The task is to find, among 11 crystals of space group Amm2, a crystal with a minimum direct gap of 0.654 eV, give or take 0.100 eV. Calculations with PBE, carried out in VASP 6.6.1, are made for one candidate after another.

Each candidate's volume per atom is available from earlier calculations, and the table that follows sets these values side by side.

<table>
<tr><th>candidate</th><th>volume per atom (Å³)</th></tr>
<tr><td>Zr3TiS8</td><td>20.191</td></tr>
<tr><td>KLaSn2O6</td><td>13.881</td></tr>
<tr><td>KLiH2O2</td><td>12.822</td></tr>
<tr><td>Mg2ZnGeO4</td><td>13.932</td></tr>
<tr><td>NaLiTa2O6</td><td>12.620</td></tr>
<tr><td>Na2CuAgO4</td><td>14.740</td></tr>
<tr><td>SrHfO3</td><td>14.182</td></tr>
<tr><td>ZrHf2TiO8</td><td>11.079</td></tr>
<tr><td>CsLiTa2O6</td><td>13.680</td></tr>
<tr><td>Si7Ge</td><td>20.789</td></tr>
<tr><td>Sr2TiPbO6</td><td>14.467</td></tr>
</table>

The choice of candidates is guided by what earlier results show for crystals of space group Amm2, namely that those with a larger volume per atom mostly have a smaller minimum direct gap.

1. The search begins with SrHfO3, which yields 4.074 eV.
2. Being above the target, the result points toward a larger volume per atom, so we calculate Si7Ge (20.789 Å³) and find 0.663 eV.

This is within the tolerance around the target of 0.654 eV, so the crystal sought has been found.